The aim was to find the pressure at which the minimum direct gap of CaC2 (I4/mmm) reached 2.33 eV, within 0.03 eV. This was done with r2SCAN+D3(BJ) calculations in GPAW. Runs were possible at 0, 5, 10, 15 and 20 GPa and at no intermediate or further settings.

Starting at 0 GPa, the first result was 2.67 eV. Since the first run was at the limit of the range and gave too high a value, every remaining candidate lay on one side of it. The following run used 5 GPa and returned 2.48 eV. A straight line through the last two runs reached the target at about 8.9 GPa. The nearest available setting was 10 GPa, which gave 2.32 eV. That value was close enough to 2.33 eV, and no further runs were made. In total the search took three runs.